**Screening crystals that contain iridium for a target density of states near the Fermi level**

I search 9 crystals that contain iridium for a density of states near the Fermi level of 1.2 states/eV per atom, within 0.1 states/eV per atom. Each candidate gets its own PBEsol calculation in FLEUR MaX-R8.1. The mean atomic mass is known for all candidates, as listed below.

```
candidate     structure  mean atomic mass (u)
LaIr2Si2         I4/mmm                   116
Co3Ni2IrRu2        Pmmm                    86
CdCoIrSi           P4mm                    98
Ni2IrRuSi4           Pm                    65
HfIr3        Cu3Au type                   189
Fe2Ni2Ir5Si      P4/mmm                   122
PdIr              P-3m1                   149
MnAl2Ir          P4/mmm                    75
IrRu               R-3m                   147
```

Earlier results for crystals that contain iridium show that those with a higher mean atomic mass mostly have a higher density of states near the Fermi level, and I use that to guide the choice. For CdCoIrSi, the first candidate, the density of states near the Fermi level comes out at 0.5 states/eV per atom. That is too low, so I take a crystal with a higher mean atomic mass next: PdIr, whose mean atomic mass is 149 u. It gives 1.5 states/eV per atom. A straight line through the last two results puts the target at a mean atomic mass of about 134 u. Of the crystals left, Fe2Ni2Ir5Si comes nearest (122 u), and it gives 1.2 states/eV per atom. That is within the tolerance, so this is the crystal the search was for.